# The share of Sc replaced by Mn at which ScS (rock salt) reaches the target longitudinal speed of sound

The aim is to find the share of Sc replaced by Mn at which ScS (rock salt) has a longitudinal speed of sound of 5.781 km/s, to within 0.070 km/s. Each run uses r2SCAN in GPAW. No setting other than 0, 25, 50 and 100 % is available for a run.

At 50 %, the starting point, the result is 6.434 km/s.

A second point is needed, as the first is too high and says nothing about the trend. At 100 % the value is 5.746 km/s.

This meets the tolerance. The search is complete.

Interpolation between the runs gives about 97.5 % for a value of exactly 5.781 km/s.